To find out which strain along [1-100] under uniaxial stress brought the transverse strain of Al3Ga5N8 (P3m1) to 0.128 % (within 0.020 %), I did a series of calculations in VASP 6.6.1 with PBEsol. The calculations could only be run at -1, -0.5, +0.5 and +1 %.

I started at +0.5 %, which gave −0.123 %. The result so far was too low, and a crystal that is stretched in one direction usually shrinks across it. That pointed to −1 % as the next setting, which gave 0.249 %. Drawing a straight line through the last two results put the target at roughly −0.51 %, so I ran the closest available setting, −0.5 %. It gave 0.123 %. Since that was close enough to 0.128 %, no further runs were needed.

All runs mentioned so far are collected below in the order they were carried out.

```
strain (%),transverse strain (%)
0.5,-0.123
-1,0.249
-0.5,0.123
```